Which biaxial strain in its plane gives YZrCl2 (single layer) a film height of 6.038 Å, within 0.007 Å? Calculations with r2SCAN in the unnamed code will tell us. Here the choice is fixed in advance: a run is possible at 0, +1.2, +2.4 and +3.6 % and at no other setting.

First we try 0 %, which gives 6.087 Å.

Look at where we started: an end of the range, and the value was already too high. Only one direction is left, so we go to +1.2 %, which gives 6.042 Å.

So +1.2 % is our answer, with 6.042 Å, found in two runs.